We want to find the biaxial strain in the (001) plane at which GaInSbAs (Pmm2) has an in-plane stress of 1.116 GPa, give or take 0.100 GPa. To get there, we run PBEsol in VASP 6.6.1. We can only run it at -1.5, -0.75, +0.75 and +1.5 %, so those are the settings to pick from.

Our first run is at -0.75 %, and it comes out at -0.591 GPa. The value so far is too low, and we know that more stretching needs more tensile stress. That points us to +1.5 %, which gives 1.087 GPa. That's within the tolerance of the target, so we can stop here.